The ionisation energy of HfS2 (CdI2 type) is to be brought to 6.368 eV, within 0.004 eV. The required number of layers is found by runs with LDA, done in GPAW 26.7.0. Calculations can be carried out at 1, 2, 3 and 5 layers, and at no other settings.

The starting point is 5 layers. There, 6.318 eV is found.

Too low a value was returned by the first run. That run had been made at an extreme setting. For this reason the remaining candidates all lie on one side, and 2 layers is taken next. The result is 6.370 eV.

The run at 2 layers gives 6.370 eV. The target is met. The search took two runs.